For BAs (zinc blende), the mean nearest-neighbour distance should come to 2.0742 Å, within 0.0020 Å. Calculations with PBEsol in GPAW determine the biaxial strain in the (110) plane needed. Calculations are available only at the following settings: -1.2, 0, +1.2 and +2.4 %.

At -1.2 %, the result is 2.0472 Å. So far the result is too low. It is known that stretching a crystal usually moves its atoms apart. The search therefore continues with +1.2 % and obtains 2.0748 Å. Here the result meets the tolerance, and the search ends. Between the runs, an interpolation places 2.0742 Å at about +1.15 %.